Question: which strain along [11-20] under uniaxial stress brings the Fermi velocity of InAuO2 (R-3m) to 2.23 ×10⁵ m/s, within 0.03 ×10⁵ m/s? Method: PBEsol in CP2K 2026.2. Runs are available only at -3, -2, -1 and 0 %.

The first calculation is done at 0 %. It gives 2.04 ×10⁵ m/s. An extreme setting was tried first. The value it gave was too low. Only one direction is left open. With -1 %, the value is 2.10 ×10⁵ m/s.

The next setting comes from a straight line through the last two runs, which gives about -3.2 %. The nearest available choice is -3 %. The run there gives 2.31 ×10⁵ m/s. A linear estimate from the last two runs puts the target near -2.2 %. The run is made at -2 %, the closest available setting. The result is 2.18 ×10⁵ m/s. The search ends without a match. The target of 2.23 ×10⁵ m/s falls between the results for the neighbouring settings -3 % and -2 %. Neither result is within the tolerance. The best is -2 %, with 2.18 ×10⁵ m/s. A straight line between them would reach the target at about -2.4 %.